Among 11 crystals that contain calcium, we seek one whose minimum direct gap is 2.42 eV, to within 0.20 eV. Each candidate is calculated in turn with LDA, using FLEUR. It should be mentioned that the crystal structures had been relaxed with PBEsol before these values were calculated. The mean atomic mass of each candidate is already known and is listed below.

```
candidate  structure  mean atomic mass (u)
Ba2CaWO6       Fm-3m                 59.46
SrCa3O4         R-3m                 33.98
Ca3Te2Se       P-6m2                 75.73
SrCaSn2O6     P4/mmm                 46.11
CaClF         P4/nmm                 31.51
SrCaZr2O6     P4/mmm                 40.61
SrCaPI          Pmm2                 71.39
Ca3SbN         Pm-3m                 51.20
BaCaBr2F2        R3m                 62.54
Ba2CaWS6        I4/m                 69.09
SrCaAsI         Pmm2                 82.38
```

Among crystals that contain calcium, a higher mean atomic mass has mostly gone together with a smaller minimum direct gap in earlier results. We use this tendency to choose among the candidates. The first calculation, for Ca3SbN, yields a minimum direct gap of 0.32 eV. Too low a value calls for a lower mean atomic mass. The next candidate is SrCa3O4, at 33.98 u, and it yields 3.58 eV. From a linear estimate based on the last two results, the target should lie at a mean atomic mass of about 40.11 u. The nearest candidate left is SrCaZr2O6 (40.61 u), which gives 3.53 eV. This is too high, so a crystal with a higher mean atomic mass is taken next: SrCaSn2O6, with a mean atomic mass of 46.11 u. It gives 2.41 eV. This crystal is therefore the one sought, and the search ends here.